At which shear strain between [100] and [010] does the band gap of AlGa3P4 (Pmm2) reach 1.537 eV, within 0.007 eV? I answer this with PW91 calculations in GPAW 26.7.0. You can choose among 0, +1.12, +2.25 and +3.38 %, since these are the settings at which runs can be done.

The first calculation is at 0 %. It gives 1.586 eV. Because the first setting was already the last one available in its direction, a value that is too high leaves me with one side to search. I pick +2.25 % and obtain 1.524 eV.

Since 0 % and +2.25 % bracket the target, my next run is at +1.12 %, in between. It yields 1.558 eV. The target of 1.537 eV falls between the results of the neighbouring settings +1.12 % and +2.25 %, and neither lies within the tolerance. So I end without a match and note +2.25 % as the closest, with 1.524 eV. Drawing a straight line between the two results, I estimate about +1.8 %.

The table below lists all the runs I have just described, in the order in which I made them.

```
strain (%)  band gap (eV)
0                   1.586
2.25                1.524
1.12                1.558
```